### Choice of biaxial strain in the (0001) plane for a target density of ScAlGa2O6 (R3)

We search for the biaxial strain in the (0001) plane that brings the density of ScAlGa2O6 (R3) to 5.24 g/cm³, within 0.01 g/cm³, using PBEsol calculations in Quantum ESPRESSO. Results can be obtained for -2.25, -1.5, -0.75 and 0 %, but not for intermediate or other settings.

A first run at 0 % gives 5.19 g/cm³. The result so far is too low. The search continues on the side indicated by the fact that stretching a crystal usually lowers its density, with −1.5 % giving 5.29 g/cm³.

By linear estimate from the last two runs, the target lies at about −0.75 %. The run at −0.75 %, the nearest setting available, gives 5.24 g/cm³. The target of 5.24 g/cm³ is reached at −0.75 %, with 5.24 g/cm³, after three runs.